The question is at what biaxial strain in the (100) plane the mean nearest-neighbour distance of WMo (Cmmm) equals 2.738 Å, give or take 0.001 Å. Each run is an LDA calculation in SIESTA. The choice is limited to 0, +0.8, +1.6 and +2.4 %. Settings in between can't be run.

The first run, at +0.8 %, gives 2.718 Å. So far the result is too low. We know that stretching a crystal usually moves its atoms apart. That points to +1.6 %, which gives 2.728 Å. The last two runs, joined by a straight line, point to about +2.40 %. So the next run is at +2.4 %, the nearest setting available, and it gives 2.737 Å. That matches 2.738 Å within the tolerance, so no more runs are needed.